Calculations with PBEsol in VASP 6.6.1 determine the biaxial strain in the (0001) plane at which the volume per atom of TaW4C5 (P-6m2) comes to 11.000 Å³, within 0.040 Å³. Settings other than 0, +1.5, +3 and +4.5 % are not available.

The first run, at 0 %, gives 10.499 Å³. With the value too low and given that stretching a crystal usually gives it more volume, the next run uses +1.5 %. It gives 10.758 Å³.

A straight line through the last two runs reaches the target at about +2.9 %. The nearest available setting, +3 %, gives 11.024 Å³. This meets the target within the tolerance, and no further runs are needed.